Using SevenNet-0 in SevenNet 0.13.0, we look for the biaxial strain in the (0001) plane that brings the density of TiPdGe (P-62m) to 7.868 g/cm³, within 0.008 g/cm³. The answer has to come from a fixed set of settings, because runs are possible only at -3, -2, -1 and 0 %.

Our first setting is -3 %. It gives 8.042 g/cm³. The last value is too high, and stretching a crystal usually lowers its density. So we step to -1 %, where the calculation returns 7.919 g/cm³. We fit a straight line to the last two runs and read off about -0.2 %. The run at 0 %, nearest to that, gives 7.873 g/cm³. With this value inside the tolerance, the search is complete after three runs.